The question: which of 12 crystals that contain lanthanum has a band gap of 4.481 eV, within 0.200 eV? The band gap is calculated with PBEsol in VASP, one candidate at a time. For each candidate, earlier calculations provide the formation energy. These values are collected below.

| candidate | formation energy (eV/atom) |
|---|---|
| La4B2N3O2 (Cm) | -1.90 |
| La5Sn3Cl (P6_3/mcm) | -1.09 |
| La4SiO8 (C2/m) | -3.16 |
| La2ScRuO6 (I4/m) | -2.90 |
| La2ZnSiO6 (P4/mmm) | -2.86 |
| KLaHf2O6 (I-42m) | -3.38 |
| LaCeFe2Ge2 (P4mm) | -0.55 |
| La2ScGaO6 (P4/mmm) | -3.10 |
| La3Rh2 (R-3) | -0.60 |
| LaY2AlO6 (Cmc2_1) | -3.52 |
| LaAl2BiO6 (P-3m1) | -2.59 |
| NaLaS2 (R-3m) | -1.86 |

Among crystals that contain lanthanum, a higher formation energy mostly goes with a smaller band gap. Earlier results show this. It guides which candidate to try next. The search begins with La4B2N3O2, which gives 0.000 eV. We are below the target. We pick a crystal with a lower formation energy. That is KLaHf2O6, with -3.38 eV/atom, and it gives 4.070 eV. Too low. The next choice is LaY2AlO6, whose formation energy is lower, at -3.52 eV/atom. Its result is 4.367 eV. This is the crystal we wanted. No further candidates are needed.